I look among 12 crystals that contain sulfur for one with a band gap of 1.265 eV, to within 0.090 eV. Each candidate is calculated in turn with HSE06@PBE in GPAW 26.7.0. The structures were relaxed beforehand with PBE, not with the method used here.

The candidates with their known mean atomic mass:

```
candidate      structure  mean atomic mass (u)
ZnHgSeS              R3m                 94.25
Cd2HgS3           P6_3mc                 86.93
Zr3HfS8               P1                 59.05
RbLiSO4             P6_3                 26.92
Ba2TaSbS6            R-3                 76.97
CaZn6CdS8          P-42m                 50.08
NaLuS2              R-3m                 65.52
Cd2TeS                Cm                 96.12
AlGaIn2Te2S2          C2                 80.71
ZnCd5SeS5           P3m1                 72.23
Mg2Zn3SnSe3S3       P31m                 58.05
Ag2GeS3           Cmc2_1                 64.09
```

In earlier results for crystals that contain sulfur, mean atomic masses and band gaps mostly move in opposite directions, a higher mean atomic mass with a smaller band gap. That guides which candidate I try. The first crystal I calculate is ZnHgSeS, with a band gap of 1.049 eV. Since the value is too low, I pick Cd2HgS3, whose mean atomic mass is lower at 86.93 u. Result: 1.239 eV. This is the crystal I was looking for, and the search ends after two runs.